## NaH2N (Fddd): finding the biaxial strain in the (010) plane that gives a chosen volume per atom

Using PBE in Quantum ESPRESSO 7.5, I searched for the biaxial strain in the (010) plane that brings the volume per atom of NaH2N (Fddd) to 12.81 Å³, within 0.02 Å³. Runs can be done at -1, 0, +1 and +2 % and at no other setting.

The first run, at −1 %, gave 12.70 Å³. The current value is too low. Stretching a crystal usually gives it more volume, so I chose +1 % as the next setting. It gave 13.02 Å³. The last two runs put the target at about −0.3 % on a straight line. At 0 %, the nearest available setting, I got 12.82 Å³. Since this lies within the tolerance, no further runs were needed. The search took three runs in total.

For reference, here are all of these runs in the order they were carried out.

<table>
<tr><th>strain (%)</th><th>volume per atom (Å³)</th></tr>
<tr><td>−1</td><td>12.70</td></tr>
<tr><td>1</td><td>13.02</td></tr>
<tr><td>0</td><td>12.82</td></tr>
</table>